## Search over shear strain between [001] and [010] for a target band gap of B6AsP5 (Cm)

At which shear strain between [001] and [010] does the band gap of B6AsP5 (Cm) reach 1.01 eV, within 0.01 eV? BEEF-vdW calculations in VASP answer this. The calculations use structures relaxed previously with r2SCAN. You can run the calculation at 0, +1.12, +2.25 and +3.38 %, but at no other setting.

The first run, at 0 %, gives 1.29 eV. Since the first run, at an extreme setting, came out too high, the search can only move in one direction. +2.25 % is next and yields 1.12 eV. From a straight line through the last two points, the target lies at about +3.7 %. At +3.38 %, the nearest available setting, the run gives 1.01 eV. The result is close enough to 1.01 eV, and the search ends here.